We wish to determine the biaxial strain in the (11-20) plane for which NiO (R-3m) has a strain normal to the plane of -1.12 %, allowing a tolerance of 0.10 %. Each trial is a calculation with rigid-ion Morse, carried out in LAMMPS. Runs may be carried out at -2.4, -1.2, +1.2 and +2.4 %, and at no other settings.

At -2.4 %, the initial run gives 1.75 %. We know from physics that a crystal that is stretched in a plane usually gets thinner across it. With the present value too high, the appropriate next setting is -1.2 %, and the calculation there gives 0.84 %.

Drawing a straight line through the two most recent points, we expect the target at roughly +1.4 %. The closest setting we can use is +1.2 %. It gives -0.76 %. The last step went in the right direction but not far enough, so we go further, to +2.4 %. This gives -1.44 %. The search ends without a suitable setting. The results for +1.2 % and +2.4 %, which are adjacent settings, lie on either side of -1.12 %, yet neither is within the tolerance. Of the two, +2.4 % comes closest, giving -1.44 %. Interpolating linearly between them, one would reach the target at about +1.8 %.